The question is which of 12 crystals that contain oxygen has a volume per atom of 13.281 Å³, within 0.100 Å³. The volume per atom is calculated with r2SCAN in VASP, one candidate at a time.

Below is the mean atomic mass of each candidate, which is known in advance.

| candidate | mean atomic mass (u) |
|---|---|
| ZrHfGe2O8 (I-4) | 45 |
| SrTa2PbO6 (P4/mmm) | 75 |
| Na3TaO8 (I-42m) | 31 |
| MgZn4O5 (P3m1) | 37 |
| LuScSi2O7 (C2/c) | 35 |
| MgMnO3 (cubic perovskite) | 25 |
| W2MoTeO12 (P1) | 49 |
| VWO4 (Pnc2) | 50 |
| TiO (WC type) | 32 |
| HfNb2Pb3O9 (Cmmm) | 75 |
| BaSrMn2O6 (P-3m1) | 43 |
| LaLu2AlO6 (R3) | 61 |

Among crystals that contain oxygen, a higher mean atomic mass mostly goes with a larger volume per atom, at least in earlier results. That is a useful guide here.

1. First up is ZrHfGe2O8, which gives 10.380 Å³.
2. Too low. Moving to a higher mean atomic mass, the next candidate is SrTa2PbO6 at 75 u, giving 13.268 Å³.

This one is within tolerance: SrTa2PbO6 at 13.268 Å³. That makes two runs in all.